**Searching indium-doped crystals for a given change in volume per atom**

Which of 13 indium-doped crystals has a change in volume per atom of -0.5 %? A deviation of up to 0.1 % is accepted. The change in volume per atom is computed with MACE-MPA-0 in MACE, for one crystal after another.

The table below gives the known distance to the site's neighbours of each candidate. The values are taken from earlier calculations.

<table>
<tr><th>candidate</th><th>crystal structure</th><th>defect</th><th>mean distance to neighbours (Å)</th></tr>
<tr><td>Si5SnC6</td><td>P3m1</td><td>In-doped, cell of 36 atoms</td><td>2.18</td></tr>
<tr><td>HgTe</td><td>P3_121</td><td>In-doped, cell of 24 atoms</td><td>2.85</td></tr>
<tr><td>Si3Ge2Sn</td><td>P3m1</td><td>In-doped, cell of 24 atoms</td><td>2.59</td></tr>
<tr><td>Al4RuMo</td><td>Cmmm</td><td>In-doped, cell of 36 atoms</td><td>2.90</td></tr>
<tr><td>Au4SnBi</td><td>R3</td><td>In-doped, cell of 24 atoms</td><td>3.35</td></tr>
<tr><td>MgZnCd2TeS3</td><td>Pm</td><td>In-doped, cell of 32 atoms</td><td>2.60</td></tr>
<tr><td>ZnSiN2</td><td>P3m1</td><td>In-doped, cell of 36 atoms</td><td>2.11</td></tr>
<tr><td>MgZnCdS3</td><td>P3m1</td><td>In-doped, cell of 36 atoms</td><td>2.49</td></tr>
<tr><td>AlCuSi2N4</td><td>I-4</td><td>In-doped, cell of 32 atoms</td><td>2.12</td></tr>
<tr><td>CdCu2SnSe4</td><td>I-42m</td><td>In-doped, cell of 32 atoms</td><td>2.63</td></tr>
<tr><td>Mg2SiGeO6</td><td>R3</td><td>In-doped, cell of 40 atoms</td><td>2.13</td></tr>
<tr><td>MgZnSn4O10</td><td>Amm2</td><td>In-doped, cell of 48 atoms</td><td>2.19</td></tr>
<tr><td>MgMoO4</td><td>C2/m</td><td>In-doped, cell of 24 atoms</td><td>2.18</td></tr>
</table>

In earlier results for indium-doped crystals, the distance to the site's neighbours and the change in volume per atom mostly move in opposite directions. Candidates with a larger distance to the site's neighbours are therefore expected to have a smaller change in volume per atom. This guides the choice.

1. Candidate one is In-doped MgZnSn4O10. It yields 0.5 %.
2. Since the value is too high, the next crystal needs a larger distance to the site's neighbours. In-doped MgZnCdS3 has a distance to the site's neighbours of 2.49 Å. Its calculated value is -0.5 %.

The sought crystal has been found. No further candidates are checked.